**Crystals that contain aluminium and their minimum direct gaps: finding a match**

The question is which of 13 crystals that contain aluminium has a minimum direct gap of 3.80 eV, within 0.10 eV. We calculate the minimum direct gap with PBEsol in VASP, one candidate at a time.

We can start from what earlier calculations tell us, namely the volume per atom of each candidate:

| candidate | structure | volume per atom (Å³) |
|---|---|---|
| Al3Ga3As4P2 | P3m1 | 21.93 |
| Al3In5N8 | Cmm2 | 13.41 |
| AlB3P4 | Amm2 | 13.73 |
| Al6AsP5 | C222 | 20.85 |
| ScTa2AlO8 | P2 | 10.83 |
| La2TaAlO7 | Cmmm | 13.99 |
| AlGaIn2O6 | R-3 | 10.53 |
| AlInSn2O6 | R3 | 12.33 |
| Al5InN6 | P31m | 11.18 |
| AlGa2InSb4 | Pmm2 | 30.18 |
| MgAlPO5 | P2_1/c | 12.47 |
| Al5Sb3AsP | R3m | 26.13 |
| Al3B2N5 | R3m | 8.67 |

Earlier results for crystals that contain aluminium show that those with a larger volume per atom mostly have a smaller minimum direct gap. That gives us a way to choose the next candidate.

The first candidate is Al3In5N8, which gives 0.63 eV.

We're under the target, so the next candidate should have a smaller volume per atom. Al3B2N5 has 8.67 Å³, and it comes out at 3.81 eV.

Since the result is within the tolerance of the target value, this is the crystal we wanted.